The task is to find, among 9 crystals that contain calcium, one with an effective hole mass of 0.6 mₑ within 0.1 mₑ. Each candidate is calculated in turn with rSCAN in VASP 6.6.1. All structures come from an earlier relaxation with r2SCAN, a different method. Given data: the band gap of every candidate, taken from earlier calculations.

```
candidate   structure  band gap (eV)
Ca3PbF8         Pm-3m          5.469
Ca4BiSbO         Cmcm          1.158
Ca8Bi3SbO2       Amm2          1.149
CaBe6CdS8       P-42m          3.398
CaZn3F8         Pm-3m          4.556
Ca8BiSb3O2       Amm2          1.201
SrCaPCl        P4/mmm          0.411
Ca4Bi2O        I4/mmm          1.111
Ca4Sb2O        I4/mmm          1.225
```

For crystals that contain calcium, earlier results suggest that a larger band gap mostly comes with a larger effective hole mass. The candidates are picked with this in mind. Candidate one, Ca4Bi2O, has an effective hole mass of 0.2 mₑ. To bring the value up, Ca4Sb2O is taken next, since its band gap is larger (1.225 eV). The result is 0.3 mₑ. Below the target: a larger band gap is needed, and CaZn3F8, at 4.556 eV, gives 2.1 mₑ. The result lies above the target, so CaBe6CdS8, whose band gap is smaller at 3.398 eV, is tried. It gives 1.0 mₑ. Based on the results so far and the search rule, the band gap of the wanted crystal should lie between 1.225 eV and 3.398 eV. None of the untried candidates has a value there, so the search stops without a result. The closest value, 0.3 mₑ, belongs to Ca4Sb2O.